# Finding the biaxial strain in the (0001) plane that gives VInP2Br2 (P-6m2) a chosen strain normal to the plane

Let us ask at what biaxial strain in the (0001) plane the strain normal to the plane of VInP2Br2 (P-6m2) equals −0.143 %, allowing a tolerance of 0.030 %. The answer comes from calculations with LDA, made in SIESTA. Calculations are available only at the following settings: -1, -0.5, +0.5 and +1 %.

The search starts at −1 %, where the calculation gives 0.335 %. The value so far is too high. Since a crystal that is stretched in a plane usually gets thinner across it, the next setting lies on the side that corrects this, and it is +0.5 %. It gives −0.159 %. That is within the tolerance, and the search stops here.